To find the biaxial strain in the (001) plane at which AlNi3C (Pm-3m) has a mean nearest-neighbour distance of 2.0073 Å (within 0.0020 Å), I did a series of PBEsol runs with VASP. We can run at -2.25, -1.5, -0.75 and 0 %, but not at anything in between or beyond those.

Starting at 0 %, I obtained 2.0193 Å.

Because stretching a crystal usually moves its atoms apart, a value that is too high tells you which side of the range to search. I therefore went to -0.75 % and got 2.0087 Å. That falls within the tolerance, so no further runs were needed.